At what strain along [0001] under uniaxial stress does the volume per atom of Ti2CrN3 (P-3m1) reach 9.60 Å³, to within 0.01 Å³? This is answered with a series of SevenNet-0 calculations in SevenNet 0.13.0. The workflow supports runs at the following settings only: 0, +1.5, +3 and +4.5 %.

Starting at 0 % gives a value of 9.53 Å³. At this point the result is too low. It is known that stretching a crystal usually gives it more volume, so the search moves to +3 %, obtaining 9.66 Å³. The last two runs, joined by a straight line, point to about +1.6 %. Running at the nearest available setting, +1.5 %, gives 9.60 Å³. As this falls within the tolerance, the search is complete after three runs.

All runs from this workflow are summarised in the following table, in order of execution.

```
strain (%),volume per atom (Å³)
0,9.53
3,9.66
1.5,9.60
```